### Choice of the biaxial strain in the (001) plane for a prescribed density of CsBr2F (P4/mmm)

We determine the biaxial strain in the (001) plane at which the density of CsBr2F (P4/mmm) reaches 3.922 g/cm³ within 0.010 g/cm³, using PET-OMAD-S calculations in UPET 0.3.1. Calculations are available only at the following settings: 0, +1, +2 and +3 %.

Starting at 0 %, the calculation returns 3.997 g/cm³. The result so far is too high. Given that stretching a crystal usually lowers its density, +2 % is chosen next and yields 3.852 g/cm³. From a straight line through the last two runs, the target lies at about +1.0 %. The run at +1 %, the closest available setting, gives 3.923 g/cm³. This meets the target of 3.922 g/cm³ within tolerance, and the search stops.

All runs described above are listed below in the order performed.

```
strain (%)  density (g/cm³)
0                     3.997
2                     3.852
1                     3.923
```